I wanted to find the pressure at which La2AlGaO6 (P4/mmm) has a lattice parameter c of 7.558 Å (tolerance 0.004 Å), so I ran Quantum ESPRESSO with PBEsol at several settings. Runs are possible only at 0, 2.5, 5 and 7.5 GPa.

The first calculation was at 0 GPa. It came out at 7.644 Å. The last result was too high, and since pressure usually shortens the lattice parameters, 2.5 GPa was the sensible next setting. That run gave 7.613 Å. The last two runs, joined by a straight line, point to about 6.9 GPa. I went with 7.5 GPa, the closest I could do, which gave 7.556 Å. This meets the target of 7.558 Å within the tolerance, and I ended the search after three runs.

For reference, this table lists every run from above in the order it was made.

```
pressure (GPa),c (Å)
0,7.644
2.5,7.613
7.5,7.556
```